# Finding a prescribed electron affinity within films that contain lead

We look among 8 films that contain lead for one with an electron affinity of 3.462 eV, within 0.050 eV. The candidates are calculated one after the other with PBEsol, using GPAW 26.7.0.

Each candidate's band gap, known from earlier work of this kind, is given in the table that follows.

| candidate | crystal structure | film | band gap (eV) |
|---|---|---|---|
| CdPb2S3(100) | Immm | 4.0 Å | 1.85 |
| Pb3TeSe2(010) | C2/c | 19.8 Å | 0.19 |
| SnPbSeS(11-20) | P3m1 | 4.1 Å | 1.35 |
| SiGe2Pb(11-20) | P3m1 | 8.3 Å | 0.23 |
| Pb3Se2C3O7(010) | – | 8 Å, Se at the surface | 1.72 |
| PbBrF(100) | P4/nmm | 8.3 Å | 3.26 |
| Pb3SeS2(010) | Immm | 12.0 Å | 0.98 |
| Pb4TeSe2S(100) | I4/mmm | 12.3 Å | 0.68 |

Within films that contain lead, earlier calculations suggest that a larger band gap usually comes with a smaller electron affinity. That tendency guides which candidate is tried next. The search begins with SiGe2Pb(11-20), for which the calculation gives 4.434 eV. The result is above the target. We therefore move to a larger band gap and take Pb3Se2C3O7(010) (1.72 eV), which gives 3.421 eV. So Pb3Se2C3O7(010) is the crystal sought, with a value of 3.421 eV against 3.462 eV, found after two runs in all.